Crystals with the Heusler structure: screening by mean nearest-neighbour distance

The question here is which of the 14 crystals with the Heusler structure comes to a mean nearest-neighbour distance of 2.7829 Å, to within 0.0300 Å. Calculations are done one candidate at a time, with MACE-MPA-0 in MACE. The mean atomic mass of each candidate is already known and is listed below.

```json
[
  {"candidate": "Mg2AuAs", "mean atomic mass (u)": 80},
  {"candidate": "VMn2Tl", "mean atomic mass (u)": 91},
  {"candidate": "TiZn2Pd", "mean atomic mass (u)": 71},
  {"candidate": "Li2InPb", "mean atomic mass (u)": 84},
  {"candidate": "LiIn2Sn", "mean atomic mass (u)": 89},
  {"candidate": "Li2LuIn", "mean atomic mass (u)": 76},
  {"candidate": "ZrCdCu2", "mean atomic mass (u)": 83},
  {"candidate": "CdFe2Hg", "mean atomic mass (u)": 106},
  {"candidate": "MnGaPt2", "mean atomic mass (u)": 129},
  {"candidate": "Lu2CdHg", "mean atomic mass (u)": 166},
  {"candidate": "VAlCo2", "mean atomic mass (u)": 49},
  {"candidate": "FeNi2Rh", "mean atomic mass (u)": 69},
  {"candidate": "MnCo2Sn", "mean atomic mass (u)": 73},
  {"candidate": "HfAu2Sn", "mean atomic mass (u)": 173}
]
```

Earlier results for crystals with the Heusler structure show that those with a higher mean atomic mass mostly have a larger mean nearest-neighbour distance, and this guided the choice of candidates.

The first candidate is Lu2CdHg, with a mean nearest-neighbour distance of 3.1676 Å. To bring the value down, a candidate with a lower mean atomic mass is needed. CdFe2Hg, whose mean atomic mass is 106 u, gives 2.7798 Å. As this is close enough to the target of 2.7829 Å, no further crystals were examined.